Which of 12 crystals of two elements has a basal-plane Drude plasma energy of 7.25 eV, within 0.20 eV? The basal-plane Drude plasma energy is calculated for one candidate at a time with PBEsol in ABINIT 10.8.3. The table below lists the Fermi velocity of each candidate, as known from earlier calculations.

| candidate | structure | mean Fermi velocity (×10⁵ m/s) |
|---|---|---|
| LiAg | WC type | 9.810 |
| TiH2 | I4/mmm | 2.481 |
| LiPd | WC type | 7.455 |
| AlNi | R-3m | 6.462 |
| MgB2 | P6/mmm | 8.508 |
| AlCu | R-3m | 9.329 |
| HfH2 | I4/mmm | 5.004 |
| NbB2 | P6/mmm | 8.286 |
| VB2 | P6/mmm | 5.036 |
| MoC | WC type | 5.773 |
| LiPt | WC type | 8.689 |
| ScB2 | P6/mmm | 6.067 |

The choice is guided by a trend seen in earlier results for crystals of two elements. In these, the basal-plane Drude plasma energy is mostly higher where the Fermi velocity is higher.

The search starts with AlNi. The result is 5.44 eV. This is too low, so a crystal with a higher Fermi velocity comes next. It is MgB2, with a Fermi velocity of 8.508 ×10⁵ m/s, and it gives 7.24 eV. The result falls within the tolerance around the target. This crystal is therefore the one looked for, found after two runs.